**Searching crystals of space group C222 that contain germanium for a wanted band gap**

Goal: find a crystal among 13 crystals of space group C222 that contain germanium with a band gap of 1.2 eV ± 0.2 eV. Each candidate gets its own r2SCAN run in VASP. Structures: relaxed earlier with PBE, then used as they were.

For reference, the mean atomic mass of each candidate, known beforehand:

```
candidate    mean atomic mass (u)
Hf2GeO6                     58.40
ZrHfGe2O8                   45.25
ZrHf2GeO8                   54.07
Cr2MoGe6                    70.64
Ti2GeO6                     29.37
NbSi4Ge6Sn                  63.31
GePb2O6                     64.78
Ti3Pt3SiGe2                100.24
Zr2GeO6                     39.01
AuHgGe8                     97.86
Ta2NbGe6                    98.95
Ge2SnO6                     40.00
Ge2Te6C                    102.54
```

Earlier results for crystals of space group C222 that contain germanium show that those with a higher mean atomic mass mostly have a smaller band gap. That guides which candidate to try. Candidate 1 is ZrHf2GeO8, with a band gap of 4.4 eV. The result is above the target, so the next candidate should have a higher mean atomic mass. AuHgGe8 has 97.86 u and comes out at 0.0 eV. Too low. Going to a lower mean atomic mass, I picked Cr2MoGe6 (70.64 u), which gives 0.2 eV. That's too low, so next is a crystal with a lower mean atomic mass: Hf2GeO6, at 58.40 u. It gives 4.8 eV. A straight line through the last two results puts the target at a mean atomic mass of about 67.98 u. Among the remaining candidates, GePb2O6 comes nearest, at 64.78 u. It gives 1.0 eV. That matches the target of 1.2 eV, and the search is done after five runs.